Matching a target change in volume per atom within a set of point defects in crystals that contain zirconium

This section searches 13 point defects in crystals that contain zirconium for a change in volume per atom of -0.65 % within 0.10 %. Each candidate is calculated in turn with rVV10 in the unnamed code.

Earlier calculations give the distance to the site's neighbours of each candidate, as the following table lists.

```
candidate    crystal structure                                                             defect  mean distance to neighbours (Å)
ZrHfTiS6                  P3m1                                          N-doped, cell of 36 atoms                             2.08
Zr4Te3Se3S2               P3m1                                          I-doped, cell of 36 atoms                             3.02
Zr2TeSe2S                 P3m1                                         Ta-doped, cell of 24 atoms                             2.66
Zr3TiSe3S5                P3m1                                                           6.67% Cl                             2.73
ZrS2                 CdI2 type                                          C-doped, cell of 27 atoms                             2.19
ZrPtTeS3                  P3m1                                                           16.7% As                             2.52
ZrS3                    P2_1/m  Br-doped, +2% biaxial strain in the (001) plane, cell of 32 atoms                             2.72
ZrSe3                   P2_1/m                                                           8.33% Bi                             3.13
Zr2TiSe4S2                P3m1                                         Ta-doped, cell of 36 atoms                             2.64
ZrMoTe4                 P2_1/m                                                           12.5% Ta                             2.84
ZrSnSe2S2                 P3m1                                          V-doped, cell of 24 atoms                             2.51
ZrTiSe4                   P2/m                                          S-doped, cell of 24 atoms                             2.50
ZrWTe2S2                 P-6m2                                         Sb-doped, cell of 24 atoms                             2.81
```

Earlier results for point defects in crystals that contain zirconium show that those with a larger distance to the site's neighbours mostly have a larger change in volume per atom. This guides the choice of candidates.

The search starts at ZrSe3 with 8.33% Bi, whose change in volume per atom is -0.15 %.

The value exceeds the target, so we move to ZrMoTe4 with 12.5% Ta, whose distance to the site's neighbours of 2.84 Å is smaller. It gives -0.53 %.

A straight line through the last two results crosses the target at a distance to the site's neighbours near 2.75 Å. We therefore calculate Zr3TiSe3S5 with 6.67% Cl, whose distance to the site's neighbours of 2.73 Å is closest, and get 0.64 %.

With Zr3TiSe3S5 with 6.67% Cl, the search moves away from the target instead of toward it, so the distance to the site's neighbours is not the only factor. We continue with S-doped ZrTiSe4, whose distance to the site's neighbours is smaller at 2.50 Å, because the last result is too high. This yields -0.70 %.

With this value within the tolerance, the search has found its crystal after four runs.